Here the task is to find which biaxial strain in the (0001) plane gives ZrHfSeS3 (P3m1) a mean nearest-neighbour distance of 2.5952 Å, within 0.0010 Å, and MACE-MPA-0+D3(BJ) calculations in MACE do the work. Now, runs can be done at 0, +1.2, +2.4 and +3.6 %, but not at any other setting.

First we try +1.2 %. That gives 2.5768 Å.

What we have so far is too low. Physics helps here: stretching a crystal usually moves its atoms apart. Following that, the next setting is +3.6 %, and it gives 2.5950 Å.

That result is within the tolerance, and the search ends.